### Locating a prescribed mean nearest-neighbour distance among crystals that contain tellurium

Question: which of the 14 crystals that contain tellurium has a mean nearest-neighbour distance of 2.813 Å, within 0.020 Å? The mean nearest-neighbour distance is calculated with r2SCAN in VASP, one candidate at a time.

Already available for all candidates is the mean atomic mass:

| candidate | structure | mean atomic mass (u) |
|---|---|---|
| Cd10Te3Se5S2 | Pm | 98.3 |
| RuTe2 | Pa-3 | 118.8 |
| AlInAg2Te4 | P222_1 | 108.5 |
| Sn3Te2S | I4/mmm | 107.2 |
| AlGaTe2 | I4/mcm | 88.0 |
| Pb5Te2Se3 | R-3m | 152.8 |
| Cs4Te5Se | Cm | 124.9 |
| FeTe2 | Pnnm | 103.7 |
| Cd8TeSe7 | C2/m | 98.7 |
| Mg3Te2Se | C2/m | 67.8 |
| Mg4Hg2Te4SeS | C2 | 93.3 |
| AlAuTe2 | P-3m1 | 119.8 |
| Sn3TeSe2 | Immm | 106.9 |
| Ge3PbTe4 | Cm | 116.9 |

For crystals that contain tellurium, earlier results indicate that mean atomic mass and mean nearest-neighbour distance mostly rise together: a higher mean atomic mass usually means a larger mean nearest-neighbour distance. The next candidate is picked on this basis. Run 1, Sn3TeSe2: 3.024 Å. Above the target, so the choice moves to a lower mean atomic mass. Mg4Hg2Te4SeS (93.3 u) gives 2.666 Å. A straight line through the last two results puts the target at a mean atomic mass of about 98.9 u. Nearest among those left: Cd8TeSe7 (98.7 u), which gives 2.825 Å. The result matches the target 2.813 Å, so this is the crystal looked for. The search stops after three runs.